Which biaxial strain in the (110) plane gives PrAl2Au2 (P4/nmm) a strain normal to the plane of −1.85 %, within 0.20 %? This is determined with SevenNet-l3i5 in SevenNet 0.13.0. Runs are possible only at the following settings: -1.5, -0.75, +0.75 and +1.5 %.

The search starts at −1.5 %, with a result of 2.26 %. So far the result is too high, and because a crystal that is stretched in a plane usually gets thinner across it, the search moves to −0.75 %: 1.10 %. A linear estimate through the last two results gives about +1.16 %. Nearest available is +1.5 %: −1.97 %. This meets the target within the tolerance. The search ends after three runs.